Target: a change in volume per atom of −2.886 % for Y2CdSe4 (spinel), within 0.100 %. Calculations with LDA in GPAW 26.7.0 search over pressure. The search is limited to runs at 0.5, 1, 1.5 and 2 GPa.

The first run, at 1.5 GPa, gives −2.184 %. One run cannot tell which way lowers the value. A run at 0.5 GPa gives −0.720 %. The last two runs, joined by a straight line, point to about 1.98 GPa. 2 GPa is the closest available and gives −2.872 %. The result lies within tolerance, and the search is complete after three runs.